For Pd (fcc), we look for the pressure that brings the linear thermal expansion coefficient at 300 K to 9.6 ×10⁻⁶/K, within 0.2 ×10⁻⁶/K. Each run uses PET-OMAD-S in UPET. We can only run calculations at 0, 2, 4, 6 and 8 GPa, so those are the settings we have to work with.

We start at 0 GPa and get 13.1 ×10⁻⁶/K. Starting at an end of the range, we get a value that is too high. That leaves one direction to search in. 2 GPa comes next and gives 11.1 ×10⁻⁶/K. If we draw a straight line through the last two points, it reaches the target near 3.5 GPa. We run the closest available setting, 4 GPa, and get 9.7 ×10⁻⁶/K. Close enough: the result sits within the tolerance, so the search ends here.